Search log for TiPbSO2 (P4/mmm): which pressure gives a maximum zone-centre phonon frequency without LO shift of 423.5 cm⁻¹, with a tolerance of 2.0 cm⁻¹? Each point is a PBEsol calculation in VASP. Available settings for the runs: 0, 2.5, 5 and 7.5 GPa, and no others.

First run at 2.5 GPa: 395.5 cm⁻¹. That is too low, and one run does not show which way to move, so a second run goes at 0 GPa. It gives 383.8 cm⁻¹. The target should fall at about 8.5 GPa, going by a straight line through the last two runs. 7.5 GPa is the nearest available choice and gives 423.4 cm⁻¹. This meets the tolerance. Search finished.